Target: band gap of 1.184 eV, within 0.060 eV, among 10 crystals that contain phosphorus. Method LDA, program SIESTA, one candidate per run. The crystal structures had been relaxed beforehand with PBEsol. The candidates are listed with their known mean atomic masses:

| candidate | structure | mean atomic mass (u) |
|---|---|---|
| BP | zinc blende | 20.89 |
| In5Sb3P2 | R3m | 100.13 |
| Al3Ga2As3P2 | Cm | 50.71 |
| InBP2 | P3m1 | 46.89 |
| CaMn2AsP | I4mm | 51.17 |
| Ca2MgP2H4O10 | P-1 | 17.39 |
| BP | wurtzite | 20.89 |
| Al3Ga2As4P | I-4m2 | 55.11 |
| AlIn2BP4 | Cm | 48.92 |
| YCdPt2P | P4/nmm | 124.49 |

For crystals that contain phosphorus, a higher mean atomic mass has mostly been found together with a smaller band gap in earlier results. The next candidate was selected on this basis.

The first candidate is Al3Ga2As3P2. Its band gap comes out as 1.402 eV.

The value exceeds the target. A higher mean atomic mass is chosen, that of Al3Ga2As4P (55.11 u), giving 1.171 eV.

The crystal sought is therefore this one. No further candidates were examined.